### YPd3Ge (P4mm): biaxial strain in the (001) plane needed for a given volume per atom

For YPd3Ge (P4mm), the question is which biaxial strain in the (001) plane gives a volume per atom of 18.29 Å³ within 0.02 Å³. Each run is a PBEsol calculation in GPAW. The entries for this crystal cover 0, +1, +2 and +3 % and no other settings.

A first calculation at 0 % yields 17.80 Å³. So far the value is too low. It is known that stretching a crystal usually gives it more volume. Accordingly +2 % is tried next and yields 18.12 Å³. A straight line through the last two runs reaches the target at about +3.1 %. The nearest available setting, +3 %, gives 18.28 Å³. This satisfies the tolerance. No more settings are tried.